Setting strain along [110] under uniaxial stress to obtain a target mean nearest-neighbour distance for Cs2TeCl6 (Fm-3m)

The aim was to find the strain along [110] under uniaxial stress at which the mean nearest-neighbour distance of Cs2TeCl6 (Fm-3m) reached 2.829 Å, within 0.001 Å. Calculations with PBE in GPAW were used to answer this. Runs were possible only at the following settings: -2.4, -1.6, -0.8 and 0 %.

The first run, at 0 %, gave 2.842 Å. Because stretching a crystal usually moves its atoms apart, a result that was too high indicated which side to search next. The workflow ran -0.8 % and obtained 2.835 Å.

A linear estimate from the last two runs put the target at about -1.49 %, so the next run was made at the nearest available setting, -1.6 %. It gave 2.828 Å. This value was accepted as within the tolerance, which ended the search.

The complete set of runs, in the order they were submitted, is given in the table that follows.

| strain (%) | mean nearest-neighbour distance (Å) |
|---|---|
| 0 | 2.842 |
| -0.8 | 2.835 |
| -1.6 | 2.828 |